At which biaxial strain in the (100) plane does the in-plane stress of BaTeCNCl (P2_1/m) come to -0.562 GPa? The answer is found by calculations with PBE in VASP. A deviation of up to 0.080 GPa is accepted. The available settings are limited to -2.4, -1.2, +1.2 and +2.4 %.

The first run is at +2.4 %. It gives 0.618 GPa. The current value is too high. It is known that more stretching needs more tensile stress. The search therefore moves to +1.2 %, which gives 0.320 GPa. A straight line through the last two runs reaches the target at about -2.4 %. The nearest available setting is -2.4 %. The run at -2.4 % gives -0.730 GPa. One result at -2.4 % and one at +1.2 % lie on either side of the target. A run at -1.2 % falls between these settings. Its result is -0.350 GPa. The target of -0.562 GPa lies between the results for -2.4 % and -1.2 %. These two settings are neighbours in the available range. Neither result is within the tolerance. The closest is -2.4 %, with -0.730 GPa. A straight line between the two results reaches the target at about -1.9 %.